## Finding the right biaxial strain in the (11-20) plane for the minimum direct gap of Mg6ZnO7 (R-3m)

In this part we want to find the biaxial strain in the (11-20) plane at which the minimum direct gap of Mg6ZnO7 (R-3m) reaches 3.250 eV, within 0.010 eV. To answer this we ran calculations with PBE in VASP 6.6.1. Only the settings -0.5, 0, +0.5 and +1 % were possible for the runs.

The first run, at 0 %, gives 3.330 eV. This is too high, and one run cannot tell us which way to go, so we tried −0.5 % next. It gives 3.376 eV.

A straight line through the last two runs reaches the target at about +0.87 %. The nearest setting we can use is +1 %, and it gives 3.175 eV. Drawing a straight line through the last two results puts the target near +0.44 %, so we ran the closest available setting, +0.5 %, and got 3.253 eV. This is close enough to 3.250 eV, and we are done after four runs.